For VC (rock salt), we ask which pressure gives a maximum zone-centre phonon frequency without LO shift of 470.8 cm⁻¹, with a tolerance of 4.0 cm⁻¹, and answer it with GFN1-xTB runs in tblite. Runs can be performed at 0, 5, 10, 15 and 20 GPa, but not at any intermediate setting.

A first run at 0 GPa gives 429.2 cm⁻¹. Our first choice was an extreme setting, and its result was too low. All remaining candidates therefore lie on one side, and 5 GPa comes next, with a result of 451.4 cm⁻¹. A straight line through the last two runs reaches the target at about 9.4 GPa. The nearest available setting, 10 GPa, gives 473.3 cm⁻¹. The result falls within the tolerance, and no further runs are needed.